The question is at which biaxial strain in the (001) plane the volume per atom of ZnP2O6 (Cc) reaches 12.66 Å³, within 0.03 Å³. I answered it with PET-OMAD-S+D3(BJ) calculations in UPET. You can't pick an arbitrary value here. Runs are possible only at -1, 0, +1 and +2 %.

A first calculation at 0 % comes out at 12.89 Å³.

The value so far is too high. Since stretching a crystal usually gives it more volume, the next setting to try is -1 %, and that gives 12.68 Å³. That is within the tolerance, so the search stops here.